The aim was a minimum direct gap of 3.68 eV for AlCuO2 (P6_3/mmc), within 0.02 eV, by varying the thickness of a film with (10-10) faces. Calculations used HSE06 in the unnamed code. Only 4.9, 7.4, 9.9 and 12.3 Å are available as settings for the runs.

A first calculation at 7.4 Å yields 3.76 eV. Too high. The next run, at 4.9 Å, shows which way to go: it gives 4.05 eV. Since the result moved away from the target, we tried 12.3 Å instead. It gives 3.62 eV. The target lies between the results at 7.4 Å and 12.3 Å. The next run is at 9.9 Å, between the two. It gives 3.67 eV. The target was 3.68 eV, and this result is within the tolerance. The search ended after four runs.